Finding a crystal with a wanted elastic constant C12 among crystals that contain sulfur

Using PBE+D3 in CP2K, we calculate the elastic constant C12 of 9 crystals that contain sulfur one at a time until we find one at 25.71 GPa, within 0.90 GPa. We start from the formation energy of each candidate, which earlier calculations provide:

| candidate | structure | formation energy (eV/atom) |
|---|---|---|
| Cd2Hg2SeS3 | P3m1 | -0.43 |
| GePbCS | P3m1 | 0.46 |
| Al2SeS | R3m | -0.85 |
| Cd3TeSeS | P3m1 | -0.54 |
| Cd5Hg2TeS6 | R3m | -0.51 |
| Ga2SeS | P-6m2 | -0.70 |
| In2SeS | P-3m1 | -0.59 |
| In2SeS | P-6m2 | -0.59 |
| ZnIn2S4 | I-4 | -0.79 |

We let earlier results guide the search. For crystals that contain sulfur, those with a higher formation energy have mostly shown a higher elastic constant C12. The first candidate is GePbCS, and its elastic constant C12 comes out as 43.79 GPa. Since the value is too high, we picked Cd2Hg2SeS3, which has a lower formation energy of -0.43 eV/atom. The result is 48.29 GPa. The result for Cd2Hg2SeS3 moved away from the target, against the rule of thumb, so the formation energy is not all that counts. Since the value is too high, we picked Al2SeS, which has a lower formation energy of -0.85 eV/atom. The result is 25.86 GPa. This time the result is within the tolerance: Al2SeS has 25.86 GPa, found after three runs.